**Screening crystals of space group Pm by density**

The task is to find which of 12 crystals of space group Pm has a density of 4.46 g/cm³, to within 0.10 g/cm³. We work through the candidates one by one. The calculations use r2SCAN in VASP.

The following table lists the mean atomic mass of the candidates, which is already known.

```
candidate       mean atomic mass (u)
SiSnPbC                           92
AlGaSbP                           62
ZrHfTiGeO8                        43
HfCo2PdSi4                        64
Cd5Te3SeS                        106
Zn2SeS                            60
Ni3RuSi4                          49
Al4In2As5P                        62
Al2GaIn5Sb2As6                    87
Y2GaInN4                          52
Pt4SiSn3                         146
Al3B5As8                          46
```

The choice was guided by earlier results for crystals of space group Pm. In that group, those with a higher mean atomic mass mostly have a higher density. First we calculate Y2GaInN4. It gives 5.50 g/cm³. The result is above the target. The next candidate should have a lower mean atomic mass. We choose ZrHfTiGeO8, at 43 u. It gives 3.91 g/cm³. A straight line through the last two results puts the target at a mean atomic mass of about 46 u. Of the crystals left, Al3B5As8 comes closest, at 46 u. It gives 4.47 g/cm³. This is within the tolerance of the target. So this is the crystal we were looking for.